**Selecting one of the crystals that contain aluminium by minimum direct gap**

Which of 12 crystals that contain aluminium has a minimum direct gap of 4.7 eV, within 0.2 eV? To answer this, candidates are calculated one after another using HSE06@PBE in GPAW. Note on method: the structures were relaxed with r2SCAN ahead of, and independently of, the calculations reported here. The candidates, with their previously known mean atomic masses, are these:

<table>
<tr><th>candidate</th><th>structure</th><th>mean atomic mass (u)</th></tr>
<tr><td>AlGa3SbAs3</td><td>Amm2</td><td>72.83</td></tr>
<tr><td>AlIn3As4</td><td>P-43m</td><td>83.89</td></tr>
<tr><td>AlIn3As4</td><td>Cm</td><td>83.89</td></tr>
<tr><td>Al3GaSe6</td><td>Cm</td><td>62.45</td></tr>
<tr><td>Al2B3Sb5</td><td>C2</td><td>69.52</td></tr>
<tr><td>Al3B5N8</td><td>Cm</td><td>15.44</td></tr>
<tr><td>CaHfAl2O6</td><td>R32</td><td>36.85</td></tr>
<tr><td>MgZrAl2O6</td><td>P4/mmm</td><td>26.55</td></tr>
<tr><td>Sr2AlSbO6</td><td>Fm-3m</td><td>42.00</td></tr>
<tr><td>Al2Ga2SiO8</td><td>Cm</td><td>26.88</td></tr>
<tr><td>Al4GaSb5</td><td>Imm2</td><td>78.65</td></tr>
<tr><td>Mg3Zn3Al4N8</td><td>C2</td><td>27.17</td></tr>
</table>

For crystals that contain aluminium, previous results indicate that the minimum direct gap is mostly smaller where the mean atomic mass is higher, and the search makes use of this.

Starting with AlGa3SbAs3 gives a minimum direct gap of 1.0 eV. The value falls short of the target, so the next candidate should have a lower mean atomic mass. MgZrAl2O6, at 26.55 u, gives 4.7 eV. With this the search is complete after two runs: this is the crystal required.